Matching a set Fermi velocity within crystals that contain indium

One candidate at a time, the Fermi velocity of 16 crystals that contain indium is calculated with PBE in CP2K 2026.2 until one comes to 9.589 ×10⁵ m/s, within 0.300 ×10⁵ m/s. The mean nearest-neighbour distance of each candidate is known from previous calculations:

| candidate | mean nearest-neighbour distance (Å) |
|---|---|
| LiIn (CsCl type) | 2.95 |
| InPt (CsCl type) | 2.88 |
| InP (WC type) | 2.82 |
| InTlSeS (P4/mmm) | 2.94 |
| LiInSe (P4/mmm) | 2.69 |
| LiInPCl (P-6m2) | 2.49 |
| Li2InPt (F-43m) | 2.77 |
| InCuSe2 (C2/m) | 2.70 |
| InSe (rock salt) | 2.97 |
| ZrZn2In (P4/mmm) | 2.97 |
| CaIn (CsCl type) | 3.36 |
| LiIn2Rh (Heusler) | 2.84 |
| In2Pt (antifluorite) | 2.81 |
| GaInSb2 (P4/mmm) | 3.17 |
| MgIn (P4/mmm) | 3.22 |
| InAsN2 (P-4m2) | 2.14 |

In earlier results for crystals that contain indium, the Fermi velocity is mostly higher when the mean nearest-neighbour distance is larger. This is used to choose the next candidate.

The search starts with Li2InPt, which gives 8.624 ×10⁵ m/s.

This is too low, so the next candidate has a larger mean nearest-neighbour distance: InPt, with 2.88 Å. It gives 9.465 ×10⁵ m/s.

The target value 9.589 ×10⁵ m/s is met by this crystal, and the search stops.